The strain along [100] under uniaxial stress at which CrAgP2Se6 (C2) reaches a target volume per atom

To find where the volume per atom of CrAgP2Se6 (C2) equals 23.16 Å³ within 0.01 Å³, we vary the strain along [100] under uniaxial stress and calculate each setting with rev-vdW-DF2 in VASP. We compute this quantity only at -1.5, -1, -0.5 and 0 %.

The search begins at 0 %, which yields 23.19 Å³.

The value so far is too high. Since stretching a crystal usually gives it more volume, the next run uses -0.5 %, which gives 23.14 Å³.

Neither -0.5 % nor 0 % yields a result within the tolerance, although the target of 23.16 Å³ lies between them. We report -0.5 % as the closest, with 23.14 Å³, and a straight line through both results meets the target at about -0.30 %.